The search covers 14 films that contain molybdenum. The target is a work function of 4.18 eV with a tolerance of 0.03 eV, and each candidate is calculated singly with r2SCAN in VASP. Previous calculations have determined the mean nearest-neighbour distance of all candidates. The table gives these results.

\begin{tabular}{lrrr}
\hline
candidate & crystal structure & film & mean nearest-neighbour distance (Å) \\
\hline
TaMoC2(11-20) & P-6m2 & 7.4 Å & 2.1105 \\
Ta2WMoSi8(010) & Cmm2 & 12.0 Å & 2.5384 \\
AlMoB(001) & Cmcm & 7.7 Å & 2.1468 \\
Ta2W2Mo3(110) & C2/m & 4.4 Å & 2.5205 \\
Au2Pt4Mo3(001) & – & 12 Å, Au at the surface & 2.7318 \\
WMo3(100) & C2/m & 4.4 Å & 2.5714 \\
TaWMo(010) & Amm2 & 4.5 Å & 2.6273 \\
NbWMo(010) & Fmm2 & 4.5 Å & 2.6056 \\
HfNb2MoC4(010) & C2/m & 7.9 Å & 2.1151 \\
W2MoSi4Ge2(010) & C2/m & 4.6 Å & 2.5126 \\
MoSiGe(010) & Fdd2 & 4.4 Å & 2.5051 \\
Al4RuMo(100) & Cmmm & 4.5 Å & 2.5915 \\
W6Mo(100) & C2/m & 9.0 Å & 2.6026 \\
W3Mo2(010) & Fmmm & 6.7 Å & 2.6817 \\
\hline
\end{tabular}

The choice among candidates rests on a trend seen earlier for films that contain molybdenum. There, a larger work function mostly accompanies a larger mean nearest-neighbour distance. TaWMo(010) is calculated first. The result is 4.61 eV. The result is above the target. Moving to a smaller mean nearest-neighbour distance leads to MoSiGe(010), whose mean nearest-neighbour distance is 2.5051 Å. The calculation gives 4.34 eV. Since the result is too high, a candidate with a smaller mean nearest-neighbour distance is chosen. AlMoB(001) has a mean nearest-neighbour distance of 2.1468 Å and gives 4.40 eV. The result for AlMoB(001) moved away from the target, against the rule of thumb. The mean nearest-neighbour distance is therefore not all that counts. The search goes on. Since the result is too high, a candidate with a smaller mean nearest-neighbour distance is chosen. TaMoC2(11-20) has a mean nearest-neighbour distance of 2.1105 Å and gives 4.19 eV. It meets the target of 4.18 eV within the tolerance. The search ends after four runs.